A search of crystals of space group Cm for a specified minimum direct gap

We sought, among 10 crystals of space group Cm, a crystal with a minimum direct gap of 0.21 eV to within 0.04 eV. Candidates were calculated one after another with vdW-DF-C09 using SIESTA. Structural relaxation had been carried out beforehand using PBE+D3(BJ).

The candidates and their previously known mean atomic mass are as follows.

```json
[
  {"candidate": "WMo3S8", "mean atomic mass (u)": 61},
  {"candidate": "Bi2Sb2Te3Se3", "mean atomic mass (u)": 128},
  {"candidate": "HfPt2Se5S", "mean atomic mass (u)": 111},
  {"candidate": "ZrHf3Se2S6", "mean atomic mass (u)": 81},
  {"candidate": "WMoSe4", "mean atomic mass (u)": 99},
  {"candidate": "WSeS", "mean atomic mass (u)": 98},
  {"candidate": "Mo2SeS3", "mean atomic mass (u)": 61},
  {"candidate": "W2SeS3", "mean atomic mass (u)": 90},
  {"candidate": "Sb4Te3S3", "mean atomic mass (u)": 97},
  {"candidate": "Ga3Se2S", "mean atomic mass (u)": 67}
]
```

The choice of candidates was guided by earlier results for crystals of space group Cm, in which a higher mean atomic mass mostly goes with a smaller minimum direct gap. The search started with HfPt2Se5S, whose minimum direct gap comes out as 0.68 eV. As the result exceeds the target, we turned to a crystal with a higher mean atomic mass, namely Bi2Sb2Te3Se3 (128 u), which yields 0.23 eV. The result for Bi2Sb2Te3Se3, 0.23 eV, lies within the tolerance, and the search ends after two runs.